PBE0@PBE calculations in GPAW are used to find the pressure that gives AlGaB2N4 (P-6m2) a minimum direct gap of 4.78 eV. A result within 0.02 eV counts as a match. All calculations start from structures that had been relaxed with PBE+D3(BJ). Runs are available only at 0, 1, 2 and 4 GPa.

At 0 GPa, the first result is 4.52 eV.

An extreme setting was tried first. The value it gave was too low. Only one direction is left open. With 1 GPa, the value is 4.66 eV.

The next setting comes from a straight line through the last two runs, which gives about 1.9 GPa. The nearest available choice is 2 GPa. The run there gives 4.78 eV.

The search ends here, after three runs. The result is within the tolerance.